The aim is to find the biaxial strain in the (001) plane that brings the strain normal to the plane of MgO (rock salt) to -0.90 %, to within 0.10 %. Each run is a calculation with r2SCAN in VASP. Calculations are available only at -1.6, -0.8, +0.8 and +1.6 %.

A first run at -1.6 % yields 1.00 %. So far the value is too high. It is known that a crystal that is stretched in a plane usually gets thinner across it, and this points to +0.8 % as the next setting. The calculation there gives -0.47 %. On a straight line through the last two runs, the target falls at roughly +1.50 %. The next run is therefore at +1.6 %, which gives -0.92 %. Since the value is now within the tolerance, no further runs are needed. The search took three runs in all.